The search seeks, among 14 crystals that contain magnesium, one with a formation energy of -1.661 eV/atom to within 0.090 eV/atom, calculating each candidate in turn with PBE in the unnamed code.

Earlier calculations give the following volumes per atom for the candidates.

<table>
<tr><th>candidate</th><th>structure</th><th>volume per atom (Å³)</th></tr>
<tr><td>Mg2Zn3SnSe3S3</td><td>P31m</td><td>24.726</td></tr>
<tr><td>Mg2ZnCuO4</td><td>Amm2</td><td>12.699</td></tr>
<tr><td>Li4MgBi3</td><td>I4/mmm</td><td>23.161</td></tr>
<tr><td>MgSiO3</td><td>Pnma</td><td>8.391</td></tr>
<tr><td>MgZn4SnO6</td><td>P3m1</td><td>13.275</td></tr>
<tr><td>Mg2ZnCdO4</td><td>Cm</td><td>13.314</td></tr>
<tr><td>La2MgTlAg4</td><td>P4/mmm</td><td>24.276</td></tr>
<tr><td>MgZn2O3</td><td>Cmc2_1</td><td>12.277</td></tr>
<tr><td>MgIn3</td><td>I4/mmm</td><td>25.457</td></tr>
<tr><td>MgHgS2</td><td>P-4m2</td><td>24.868</td></tr>
<tr><td>Na4MgTe2Cl2</td><td>I4/mmm</td><td>26.408</td></tr>
<tr><td>Mg3ZnO4</td><td>P2/m</td><td>9.759</td></tr>
<tr><td>BaMgCd4Sb4</td><td>P2/m</td><td>30.449</td></tr>
<tr><td>MgZn2</td><td>cubic Laves</td><td>16.714</td></tr>
</table>

For crystals that contain magnesium, earlier results indicate that the formation energy mostly rises with the volume per atom: a larger volume per atom usually means a higher formation energy. This informs the selection.

The first calculation, of MgZn4SnO6, yields -1.507 eV/atom. Too high, so the search turns to a smaller volume per atom, choosing MgZn2O3 (12.277 Å³), which gives -1.826 eV/atom. Since the value is too low, Mg2ZnCuO4 follows, with its larger volume per atom of 12.699 Å³. The result is -1.702 eV/atom. This crystal is therefore the one sought, and the search ends.